Calculations at the PBE+D3(BJ) level in the unnamed code were used to locate the pressure at which PtSe2 (CdI2 type) attains a volume per atom of 19.56 Å³, to within 0.05 Å³. Runs can be carried out only at -1, 0, 0.3, 0.7, 1.5, 3, 5, 7.5 and 10 GPa, with no intermediate settings.

A first calculation at 5 GPa gives a value of 18.58 Å³. With the current value too low, the choice of the next setting follows from the fact that pressure lowers the volume per atom. Accordingly, 1.5 GPa is calculated next and yields 19.34 Å³. The linear estimate based on the last two runs is about 0.49 GPa, and the closest setting that can be used, 0.3 GPa, gives 19.69 Å³. According to a linear estimate from the last two runs, the target is reached at about 0.75 GPa. At 0.7 GPa, the closest available setting, we find 19.57 Å³. Since this is within the tolerance, the search is complete after four runs.